Tuning the thickness of a film with (10-10) faces to reach a chosen mean nearest-neighbour distance in Fe3Co3NiPd2 (P31m)

The goal is a mean nearest-neighbour distance of 2.459 Å for Fe3Co3NiPd2 (P31m), within 0.001 Å. We look for the thickness of a film with (10-10) faces that gives it. The runs use PET-OMat-S in UPET 0.3.1. The catch is that runs exist for 3.8, 7.7, 11.5 and 15.4 Å and for nothing in between.

We start at 15.4 Å. The result is 2.462 Å. With the extreme setting yielding an excessive value in the first run, the remaining candidates all lie on a single side. The subsequent calculation at 11.5 Å returns 2.459 Å. This meets the target 2.459 Å within the tolerance. No more runs are needed.